# Worked exercise: screening crystals that contain arsenic for a given density

Out of 11 crystals that contain arsenic, the aim was to find one with a density of 3.865 g/cm³, allowing 0.090 g/cm³. Candidates were calculated one after another with GFN1-xTB in tblite. The known mean atomic mass of each candidate is given below.

| candidate | structure | mean atomic mass (u) |
|---|---|---|
| In3As2P | P3m1 | 88 |
| Al2In2AsP3 | Amm2 | 56 |
| Al3InAs2P2 | P3m1 | 51 |
| In3AsP2 | Cmc2_1 | 80 |
| Al2AsP | P-3m1 | 40 |
| Ga7InAs8 | P3m1 | 75 |
| Al2Ga4SbAs2P3 | Cm | 58 |
| AlB3As2P2 | Pmm2 | 34 |
| AlB6AsN6 | Fmm2 | 18 |
| Al3AsP2 | C222_1 | 36 |
| Al4Ga2As4PN | C222 | 49 |

The choice was guided by earlier results for crystals that contain arsenic: among them, a higher mean atomic mass mostly came with a higher density. We began with Al3InAs2P2 and obtained 3.732 g/cm³. The last value fell short of the target, so Al2In2AsP3, with its higher mean atomic mass of 56 u, was calculated next, giving 3.954 g/cm³. This crystal met the target within the tolerance, and the search ended after two runs.